Finding the biaxial strain in the (111) plane that gives SiSn (zinc blende) the wanted density

Question: at which biaxial strain in the (111) plane does SiSn (zinc blende) reach a density of 4.44 g/cm³, to within 0.01 g/cm³? The answer comes from r2SCAN calculations run in GPAW 26.7.0. We only have calculations at -0.75, 0, +0.75 and +1.5 %, so those are the settings to choose from.

The first run, at 0 %, gives 4.49 g/cm³. So far the result is too high. We know that stretching a crystal usually lowers its density, so the search moves to +0.75 %. That run gives 4.44 g/cm³. It is within the tolerance, so the search is done after two runs.